The task: find the biaxial strain in the (001) plane that gives Sn (I4_1/amd) a mean nearest-neighbour distance of 3.0282 Å, within 0.0080 Å. We use PBE in GPAW 26.7.0. The available runs use -3, -1.5, 0, +1.5 and +3 %, and nothing lies in between.

Starting at +3 %, we find 3.1467 Å. So far the value is too high. We know that stretching a crystal usually moves its atoms apart. This points to +1.5 % as the next setting, and it yields 3.1053 Å. From a straight line through the last two points, the target lies at about -1.3 %. The nearest setting, -1.5 %, gives 3.0242 Å. The search ends here, since the result matches 3.0282 Å within the tolerance.